# Screening crystals of space group P3m1 that contain tellurium for a target density of states near the Fermi level

Which of 9 crystals of space group P3m1 that contain tellurium reaches a density of states near the Fermi level of 0.35 states/eV per atom, within 0.01 states/eV per atom? We compute candidates one by one using r2SCAN in VASP 6.6.1.

Known beforehand for all candidates, the mean atomic mass is:

```
candidate	mean atomic mass (u)
NiTeSe	88.4
Zn3TeSeS	72.5
PdTeSe	104.3
Cd3TeSeS	96.0
GaAgTe2	108.2
CdSnPbTe3	136.9
Cu2TeS	71.7
ZnCuTe2	96.0
GaIn2Te2Se	105.6
```

Among crystals of space group P3m1 that contain tellurium, a higher mean atomic mass mostly goes with a lower density of states near the Fermi level, according to earlier results. The search uses this to pick candidates.

The calculation for ZnCuTe2, our first pick, gives 0.49 states/eV per atom. Since the value is too high, we try GaAgTe2, which has a higher mean atomic mass (108.2 u). Result: 0.35 states/eV per atom. That matches 0.35 states/eV per atom, and the search ends with this crystal after two runs.